The task is to find, among 13 crystals that contain oxygen, a crystal with a band gap of 4.99 eV, to within 0.10 eV, calculating one candidate at a time with PBEsol+D3(BJ) in the unnamed plane-wave code. The table below gives the mean atomic mass, which we already have for each candidate.

```
candidate     structure  mean atomic mass (u)
CdAl2O4          spinel                  32.9
ZrO2           fluorite                  41.1
Bi4Ge3O12         I-43d                  65.6
Li2O       antifluorite                  10.0
MgAl2O4          spinel                  20.3
TeO2               Pbca                  53.2
MgCO3              R-3c                  16.9
CaTiO3             Pnma                  27.2
TeO2         P2_12_12_1                  53.2
SnO                  C2                  67.4
MgO2H2            P-3m1                  11.7
ZnAl2O4          spinel                  26.2
SnO2               R-3m                  50.2
```

For crystals that contain oxygen, earlier results show that the mean atomic mass and the band gap mostly move in opposite directions, with a higher mean atomic mass going along with a smaller band gap, and that guides the search.

Beginning with Bi4Ge3O12, we get a band gap of 3.63 eV.

The value is too low. The next choice is therefore SnO2, which has a lower mean atomic mass of 50.2 u, and its result is 1.52 eV.

For SnO2 the rule of thumb fails, and the result drifts away from the target. So the mean atomic mass isn't everything, and we carry on. We're below the target, so we pick Li2O, whose mean atomic mass of 10.0 u is lower. That gives 4.98 eV.

That settles it: this crystal is the one we were looking for.